At which biaxial strain in the (001) plane does the c-axis product of resistivity and mean free path of HfH2 (I4/mmm) come to 17.722 ×10⁻¹⁶ Ω m², within 0.040 ×10⁻¹⁶ Ω m²? Calculations with LDA, run in VASP, are used to find out. Results can only be obtained for -1.6, -0.8, 0, +0.8 and +1.6 %.

At 0 %, the first calculation gives 17.612 ×10⁻¹⁶ Ω m². This lies below the target. To establish the direction, a second run is carried out at +0.8 %, which gives 17.794 ×10⁻¹⁶ Ω m². The target of 17.722 ×10⁻¹⁶ Ω m² falls between the results of two adjacent settings, 0 % and +0.8 %, and no available setting lies between these. Neither result is within the tolerance. The best available is +0.8 %, giving 17.794 ×10⁻¹⁶ Ω m², and a straight-line estimate places the target near +0.48 %.